This section asks what strain along [1-100] under uniaxial stress brings the density of LaGaO3 (R-3c) to 7.184 g/cm³. A tolerance of 0.005 g/cm³ applies, and the calculations use PBEsol in the unnamed code. Runs can be carried out at 0, +1.2, +2.4 and +3.6 %, and at no other setting.

The search begins at 0 %, which yields 7.293 g/cm³.

So far the value is too high. The relevant fact is that stretching a crystal usually lowers its density. Accordingly, +1.2 % is tried next. Its result is 7.261 g/cm³.

A straight line through the last two runs reaches the target at about +4.1 %. The nearest available setting is +3.6 %, which gives 7.187 g/cm³.

With this value the target is reached within the tolerance. The search is complete.